The search concerns Zn2Cd2SeS3 (R3m) and asks which thickness of a film with (11-20) faces brings its mean nearest-neighbour distance to 2.3893 Å, within 0.0020 Å. The answer is obtained from r2SCAN calculations in the unnamed code. Calculations are available only at 4, 6, 8 and 10 Å.

At 8 Å, the starting point, the calculation gives 2.3760 Å. This is below the target. As a single run does not show which direction to take, a second run is made at 6 Å. It gives 2.3742 Å.

The last step moved the value away from the target. The next run is therefore made on the other side, at 10 Å, and gives 2.3890 Å. The result meets the target of 2.3893 Å within the tolerance, so the search stops after three runs.